Which share of Se replaced by Te gives GaSe (R3m) the band gap we want?

For GaSe (R3m), the aim is a band gap of 0.68 eV, within 0.02 eV. The question is what share of Se replaced by Te gets there, and r2SCAN+D3(BJ) calculations in GPAW answer it. The calculations can only be run at a fixed set of settings: 0, 25, 50, 75 and 100 %.

The search opens at 0 %, with a result of 1.45 eV. With the first run at a limit of the range and its value too high, the remaining candidates all lie on one side. Trying 25 % next gives 1.13 eV. A linear estimate puts the target at about 60 %. With 50 % as the closest available setting, the calculation returns 0.89 eV. By a linear estimate from the last two runs, the target lies near 72 %. The run at 75 %, the nearest setting available, gives 0.69 eV. That is within the tolerance, so the search ends after four runs.